# Finding the share of Sn replaced by Pb at which CsSnI3 (cubic perovskite) reaches a chosen volume per atom

Here I looked for the share of Sn replaced by Pb that gives CsSnI3 (cubic perovskite) a volume per atom of 46.9 Å³, allowing a deviation of 0.1 Å³. All runs used PBEsol in VASP. One thing to be aware of is that the setting cannot be varied freely. Runs are possible at 0, 33.3, 66.7 and 100 % and at no other values.

The first run, at 0 %, gives 46.1 Å³. Starting at an extreme setting has a useful consequence here: the value was too low, so every remaining candidate lies on the same side. The next run used 66.7 % and returned 47.9 Å³.

Drawing a straight line through the last two results puts the target at roughly 30 %. The closest setting I could use is 33.3 %, and it gives 47.0 Å³. That is close enough to 46.9 Å³, so no further runs were needed.